This exercise finds the biaxial strain in the (100) plane giving HfSeS (P2/m) a mean nearest-neighbour distance of 2.5983 Å, within 0.0008 Å. All runs are PET-OMat-S+D3(BJ) calculations in UPET. Only the settings 0, +0.75, +1.5 and +2.25 % are available for runs.

The first run, at 0 %, gives 2.5827 Å. It is known that stretching a crystal usually moves its atoms apart. The value so far is too low, so the next run uses +0.75 %, with a result of 2.5883 Å. The last two runs define a line that meets the target near +2.09 %. Running at +2.25 %, the nearest setting, gives 2.5988 Å. This falls within the tolerance. The search is complete after three runs.